Sought is the one among 9 crystals that contain titanium whose shear modulus equals 39.35 GPa within 0.60 GPa. Each candidate is calculated in turn with rVV10 using the unnamed plane-wave code.

From earlier calculations, the volume per atom of every candidate is already known, as listed below.

| candidate | volume per atom (Å³) |
|---|---|
| ZrHfTi2S8 (P-1) | 21.28 |
| TiPtSe4 (P2/m) | 22.60 |
| TiNbSe (P4/nmm) | 19.23 |
| TiSn2TeSeS4 (Cm) | 25.23 |
| TiSnSe2S2 (P3m1) | 23.35 |
| Ti2Se2C (I4/mmm) | 19.81 |
| TiMo3Te8 (P-6m2) | 27.01 |
| ZrTiSe6 (Pm) | 23.68 |
| Ti2Te2C (I4/mmm) | 23.03 |

Guiding the choice is a trend seen in earlier results for crystals that contain titanium: a larger volume per atom mostly goes with a lower shear modulus.

1. The first candidate is TiSnSe2S2, with a shear modulus of 19.67 GPa.
2. For TiNbSe, chosen for its smaller volume per atom of 19.23 Å³ after a result that was too low, the calculation gives 39.42 GPa.

That is close enough to 39.35 GPa, so the search stops after two runs.